At which strain along [001] under uniaxial stress does the minimum direct gap of ZrTi2Pb3O9 (P4mm) reach 1.82 eV? We allow a tolerance of 0.01 eV and find the answer with PW91 calculations in SIESTA. These calculations did not relax the structures themselves. The structures had already been relaxed with LDA. We cannot choose any setting we like here. The only ones we can run are -1, -0.5, 0, +0.5 and +1 %.

The search starts at 0 %, where the result is 1.89 eV. The result is higher than we want, but one run cannot tell us the direction to take. We therefore make a second run at +1 %, which gives 1.97 eV.

If we draw a straight line through the last two results, it meets the target at roughly −0.87 %. We take the closest available setting, −1 %, and get 1.82 eV. This is close enough to the target of 1.82 eV, so the search ends after three runs.

It helps to see all the runs side by side, so they are summarized below in the order in which they were done.

| strain (%) | minimum direct gap (eV) |
|---|---|
| 0 | 1.89 |
| 1 | 1.97 |
| −1 | 1.82 |